Here the question is which of 11 crystals that contain oxygen gives a density of 8.291 g/cm³. A deviation of 0.200 g/cm³ is allowed. The density is calculated candidate by candidate, using revPBE in SIESTA.

The table lists the mean atomic mass of each candidate. These values are already known.

```
candidate,mean atomic mass (u)
LaYTi2O6 (Fm-3m),41.95
ZrSi3O8 (R3m),25.29
LiBiO3 (R-3),52.78
ZnCd4O5 (I4/m),59.50
WSnO5 (I4mm),54.65
MgTiO3 (R-3),24.03
Sr3Mo2O7 (I4/mmm),47.23
Sr2ZrTiO6 (P4/mmm),41.03
SrTiO3 (P4mm),36.70
LuYTa2O8 (P2),62.81
KNbO3 (Amm2),36.00
```

Earlier results cover crystals that contain oxygen. In them, the density is mostly higher where the mean atomic mass is higher. This helps decide which candidate to try.

1. Start with LiBiO3. The calculation gives 6.330 g/cm³.
2. This lies below the target. A higher mean atomic mass should help. LuYTa2O8 is taken next, with a mean atomic mass of 62.81 u. The result is 8.193 g/cm³.

This is the crystal we were looking for.